**Adjustment of biaxial strain in the (0001) plane toward a set density for Al2In3Sb3As2 (R3m)**

At which biaxial strain in the (0001) plane does the density of Al2In3Sb3As2 (R3m) come to 4.81 g/cm³, within 0.01 g/cm³? This was answered with PET-OMat-S calculations in UPET 0.3.1. Runs were possible only at -2, -1, 0, +1 and +2 %.

The first run, at 0 %, gave 4.88 g/cm³.

It is known that stretching a crystal usually lowers its density. Because the current value was too high, +1 % was chosen next. It gave 4.81 g/cm³.

The result fell inside the tolerance, so no further runs were made. The search took two runs.